We screened 12 sheets that contain selenium for an electron affinity of 4.49 eV, within 0.06 eV, by calculating one candidate at a time with r2SCAN in GPAW 26.7.0. Structural relaxation had been performed beforehand with PBE+D3(BJ).

The following table lists the candidates together with their band gap, taken from earlier calculations.

| candidate | form | band gap (eV) |
|---|---|---|
| WSe2 | 2 layers | 1.43 |
| PtSnSe2S2 | single layer | 1.44 |
| SnSe2 | single layer | 1.05 |
| InSe | parallel, Se over a hollow | 1.43 |
| MoSeS | 2 layers | 0.95 |
| Ga2SeS | 2 layers | 2.18 |
| MoSe2 | 4 layers | 0.97 |
| HfSn3Se8 | single layer | 0.33 |
| Al2SeS | single layer | 2.40 |
| Hf3Te2SeS3 | single layer | 0.39 |
| Bi2Te2Se | turned 180°, Te over Te | 0.98 |
| HfSe2 | parallel, Se over Se | 0.74 |

For sheets that contain selenium, earlier results indicated that the electron affinity was mostly smaller when the band gap was larger. The choice of candidates followed this trend.

The search started with HfSe2 and obtained 5.05 eV. Since the value exceeded the target, the next candidate was chosen with a larger band gap. The calculation for InSe (1.43 eV) yielded 4.49 eV. This crystal was therefore identified as the one sought, and the search ended after two runs.